This search covers 12 crystals with the Heusler structure. The target linear thermal expansion coefficient at 300 K is 19.39 ×10⁻⁶/K, with a tolerance of 0.40 ×10⁻⁶/K. One candidate at a time is calculated with PET-OMAD-S, using UPET.

We already have the Debye temperature of each candidate from earlier calculations. The values are as follows.

| candidate | elastic Debye temperature (K) |
|---|---|
| YInAg2 | 212.9 |
| LiAl2Pt | 354.1 |
| RuWGe2 | 296.9 |
| YCu2Pb | 215.0 |
| YAlAg2 | 191.5 |
| LuNi2Sn | 266.9 |
| LuZrRu2 | 315.8 |
| LiAlAu2 | 236.4 |
| ZrAlNi2 | 320.5 |
| ScInPd2 | 265.8 |
| VGaFe2 | 549.4 |
| V2RuW | 441.2 |

Earlier results for crystals with the Heusler structure show a pattern. Those with a higher Debye temperature mostly have a smaller linear thermal expansion coefficient at 300 K. This guides our choice among them.

V2RuW is the first candidate. It gives a linear thermal expansion coefficient at 300 K of 6.10 ×10⁻⁶/K. The value lies below the target. So the next candidate should have a lower Debye temperature. We take YAlAg2, whose Debye temperature is 191.5 K. The result is 19.20 ×10⁻⁶/K. The result lies within the tolerance. So this is the crystal sought.